For Mn2CoIr (C2/m), a lattice parameter a of 8.3586 Å is targeted, with a tolerance of 0.0050 Å. The pressure is varied, and each setting is calculated with PET-OMat-S in UPET 0.3.1. The search is restricted to 0, 2.5, 5 and 7.5 GPa, since runs are possible at these settings alone.

Starting at 0 GPa, the calculation returns 8.4395 Å. The value obtained so far was too high. It is known that pressure usually shortens the lattice parameters. The next run therefore used 5 GPa, on the side this points to. It gave 8.3593 Å. The result meets the target of 8.3586 Å within the tolerance. No further run is needed, and the search ends after two runs.